At which biaxial strain in the (0001) plane does the mean nearest-neighbour distance of Sb2TeSe2 (R-3m) reach 2.894 Å, within 0.002 Å? Calculations with r2SCAN+rVV10 in VASP are used to answer this. Calculations are available at -2, -1, 0, +1 and +2 % and at no other settings.

Starting at -2 % gives a value of 2.861 Å.

With the current result too low, the next step follows from the fact that stretching a crystal usually moves its atoms apart. That step is -1 %, and its value is 2.871 Å.

The linear estimate from the last two runs is about +1.3 %, and the nearest available setting, +1 %, yields 2.890 Å.

Since the value moved towards the target without getting there, +2 %, further in the same direction, is tried next and gives 2.900 Å.

Between +1 % and +2 %, two adjacent settings, the target of 2.894 Å is passed, but both results miss it by more than the tolerance. Of these, +1 % comes nearest, at 2.890 Å. Linear interpolation places the target at about +1.4 %.